A worked search: matching a target density among crystals that contain antimony

Our question: among 12 crystals that contain antimony, which one has a density of 4.33 g/cm³, to within 0.10 g/cm³? Each candidate is calculated separately with PET-OMat-S+D3(BJ) in UPET 0.3.1.

Here is the mean atomic mass of each candidate, known before the search begins.

| candidate | structure | mean atomic mass (u) |
|---|---|---|
| BiSbTe3 | R3m | 143 |
| Sb4Te3Se3 | P2/m | 111 |
| Ga4SbAsP2 | Pm | 67 |
| Ga5SbAsP3 | P1 | 64 |
| Al4SbAs2P | P-42m | 51 |
| Al5Ga3Sb7As | P1 | 79 |
| Sb6Te8S | C2/m | 119 |
| Bi2SbAsTe3Se3 | Pm | 123 |
| GaIn2Sb3 | Cmc2_1 | 111 |
| ScSb3Te2Se4 | Cm | 98 |
| Sb4Te5Se | C2/m | 120 |
| CsHgSb | P6_3/mmc | 152 |

A useful pattern from earlier results: among crystals that contain antimony, a higher mean atomic mass mostly comes with a higher density. We will use this as a guide. Our first calculation is for BiSbTe3, with a result of 7.21 g/cm³. To bring the value down toward the target, we try Ga5SbAsP3, with a lower mean atomic mass of 64 u. The result is 4.78 g/cm³. The result is above the target. Following the rule of thumb, we move to a lower mean atomic mass and choose Al4SbAs2P (51 u), which gives 3.61 g/cm³. The search is now finished, and it has not found the crystal we were after. From the rule behind the search and the values computed so far, the mean atomic mass should fall between 51 u and 64 u. Checking the remaining candidates shows that none of them is in this range. The nearest result came from Ga5SbAsP3, at 4.78 g/cm³.